**Finding a target effective hole mass among crystals that contain nitrogen**

We look for an effective hole mass of 0.640 mₑ, within 0.100 mₑ, among 16 crystals that contain nitrogen. Each candidate is calculated separately. The method is rVV10, the unnamed program.

Earlier calculations give the band gap of each candidate. The table below lists them.

| candidate | band gap (eV) |
|---|---|
| ZnH10C10N2F4 (P2_1/c) | 2.612 |
| Pb4NClF4 (Cm) | 1.817 |
| H2C9S2I2N2 (P-1) | 1.357 |
| ScGaBN3 (Amm2) | 0.854 |
| GaBPN (P-6m2) | 0.880 |
| TeH5C5N3 (P-1) | 1.021 |
| B2PN (C2/m) | 0.712 |
| GaB2PN2 (Cm) | 1.420 |
| H4C9N2O (C2/m) | 1.407 |
| Al3B4N7 (Cm) | 2.760 |
| ScB2N3 (Fmm2) | 0.991 |
| Ga2B2AsN3 (Pmm2) | 1.005 |
| H11C16N3 (P-1) | 1.701 |
| Al2GaB3N6 (P-6m2) | 0.876 |
| H4CSN2 (P-42_1m) | 3.474 |
| ScBN2 (Pmma) | 0.494 |

The band gap helps us here. In earlier results for crystals that contain nitrogen, crystals with a larger band gap mostly also had a larger effective hole mass.

Our first choice is TeH5C5N3. The calculated effective hole mass is 2.127 mₑ. The value is above the target. Next comes ScBN2, whose band gap is smaller at 0.494 eV. The result is 0.688 mₑ. So this is the crystal we were looking for.